The question is at which pressure the density of states near the Fermi level of Nb (bcc) equals 1.540 states/eV per atom, to within 0.007 states/eV per atom. It is answered by PBE calculations carried out in Quantum ESPRESSO. Runs are available only at the following settings: 0, 4, 8 and 16 GPa.

First run: setting 8 GPa, result 1.473 states/eV per atom. This is below the target. One run does not show in which direction to move, so a second run is made at 16 GPa. It gives 1.414 states/eV per atom. From a linear estimate the target lies at about -1.1 GPa. At 0 GPa, the nearest available setting, the value is 1.545 states/eV per atom. This is within the tolerance, and the search ends.